Calculations with PBEsol in SIESTA are used to track down the biaxial strain in the (0001) plane at which the Fermi velocity of LaGa2 (P6/mmm) comes to 4.491 ×10⁵ m/s, allowing a margin of 0.006 ×10⁵ m/s. Because runs can only be performed at -1.5, -0.75, 0, +0.75 and +1.5 %, the question comes down to choosing among these settings.

To begin with, a run at +1.5 % gives 4.573 ×10⁵ m/s.

The search began at the edge of the range, where the result turned out too high. That narrowed the options to settings on one side only, and the following run, with +0.75 %, gives 4.570 ×10⁵ m/s.

The direction was right and the distance too short. Going on to -0.75 % gives 4.488 ×10⁵ m/s.

With that, the target of 4.491 ×10⁵ m/s is met within the tolerance, and three runs turned out to be enough.